### Finding a crystal with a chosen lattice parameter a among crystals of space group Ccce

For a set of 10 crystals of space group Ccce, the task is to find one with a lattice parameter a of 5.4825 Å, within 0.0500 Å. Candidates are calculated one by one with PET-OMAD-S in UPET.

For every candidate, the mean atomic mass is known beforehand, as shown below.

```
candidate  mean atomic mass (u)
PtSi4                     61.48
AgSn4                    116.54
ZnAl4                     34.66
PdSi4                     43.75
AuBi4                    206.58
IrSn4                    133.41
PdPb4                    187.04
PtPb4                    204.78
In4Cu                    104.57
Y2WO6                     50.85
```

The choice was guided by earlier results for crystals of space group Ccce, among which those with a higher mean atomic mass mostly also have a larger lattice parameter a.

The first candidate is PdPb4, and its lattice parameter a comes out as 6.6960 Å. The result is above the target, so we choose a crystal with a lower mean atomic mass, namely PdSi4 (43.75 u). It gives 5.4857 Å. This is within the tolerance, and the search ended after two runs with this crystal.